### Looking through crystals of two elements for the minimum optical phonon frequency we are after

Among 13 crystals of two elements, which one has a minimum optical phonon frequency close to 165 cm⁻¹? We accept anything within 4 cm⁻¹. Each run is a PBE calculation in Quantum ESPRESSO. First, the known values. Earlier calculations give each candidate's volume per atom, as listed here.

| candidate | structure | volume per atom (Å³) |
|---|---|---|
| Co2Au | I4/mmm | 13.42 |
| AlCl3 | P321 | 22.22 |
| CrSi2 | fluorite | 15.28 |
| FePt3 | Cu3Au type | 14.97 |
| NbAg3 | Cu3Au type | 18.30 |
| K2Te | antifluorite | 45.97 |
| HgF2 | fluorite | 15.04 |
| NaO | Immm | 13.78 |
| LiBr | NiAs type | 20.84 |
| Ni3Ge | Cu3Au type | 11.44 |
| RbO | Immm | 23.24 |
| Ge3N4 | P6_3/m | 12.72 |
| Rh2S3 | R-3c | 16.55 |

Earlier results for crystals of two elements show a trend. Those with a larger volume per atom mostly have a lower minimum optical phonon frequency. We use this to guide the choice.

First up is NaO, which gives 174 cm⁻¹. The value is above the target. Next comes a crystal with a larger volume per atom: HgF2, at 15.04 Å³. Its result is 165 cm⁻¹. That result falls inside the tolerance. The search ends here with this crystal, after two runs.